Searching among crystals that contain chlorine for a chosen volume per atom

This search covers 10 crystals that contain chlorine. The aim is a volume per atom of 23.329 Å³, within 0.300 Å³, calculated with PET-OMat-S+D3(BJ) in UPET 0.3.1, one crystal after another.

We already have the mean atomic mass of each candidate, listed here:

```
candidate   structure  mean atomic mass (u)
K2PtCl6         Fm-3m                 54.00
NbBr2Cl2           Cm                 64.72
GaCl3            C2/m                 44.02
K3InCl6         Fm-3m                 44.48
RbCl        CsCl type                 60.46
BiTeCl         P6_3mc                124.01
CaCdCl4          C2/m                 49.05
SnCl4            P2/c                 52.10
YTaBr2Cl6          P1                 64.24
Cs2SnPbCl6       P4/m                 80.44
```

Among crystals that contain chlorine, a higher mean atomic mass mostly goes with a larger volume per atom, according to earlier results. The search uses this to pick candidates. The calculation for RbCl, our first pick, gives 30.267 Å³. Since the value is too high, we try GaCl3, which has a lower mean atomic mass (44.02 u). Result: 23.311 Å³. This crystal fits 23.329 Å³, so the search closes after two runs.